Biaxial strain in the (001) plane required for a given density of Ba2NbFeO6 (P4/mmm)

At which biaxial strain in the (001) plane does the density of Ba2NbFeO6 (P4/mmm) equal 6.37 g/cm³, within 0.02 g/cm³? PBEsol calculations in VASP 6.6.1 are used to answer this. Runs are available at -3, -1.5, 0, +1.5 and +3 % and at no intermediate or further settings.

A first run at +1.5 % results in 6.45 g/cm³. The result so far is too high. Since stretching a crystal usually lowers its density, the next run used +3 %, which gave 6.37 g/cm³. Since this is close enough to 6.37 g/cm³, the search is complete.